Which of these 11 crystals that contain aluminium has a minimum direct gap of 0.90 eV, within 0.08 eV? We find out by calculating one candidate after another with LDA in GPAW.

Earlier calculations give the volume per atom for each candidate, as follows.

```
candidate,structure,volume per atom (Å³)
Al3InAs3P,Pm,22.836
Mg2NbAlO6,Fm-3m,10.507
Al3InP4,Pm,21.122
Al5BN6,P3m1,9.577
AlGa5N6,P31m,11.293
AlGa3Sb4,P-4m2,27.798
Al2Ga2AsP3,Pm,20.621
AlGaBAs3,P3m1,19.299
AlBN2,P-6m2,11.813
Al2SbP,P3m1,23.941
Al2BAs3,Imm2,19.079
```

Earlier results on crystals that contain aluminium link the two properties. Where the volume per atom is larger, the minimum direct gap is mostly smaller, and this guides which candidate to try.

First candidate: AlGaBAs3. Its minimum direct gap comes out at 0.32 eV.

Too low, so we go to a smaller volume per atom: Al2BAs3 (19.079 Å³), which gives 0.89 eV.

So this is the crystal we were looking for.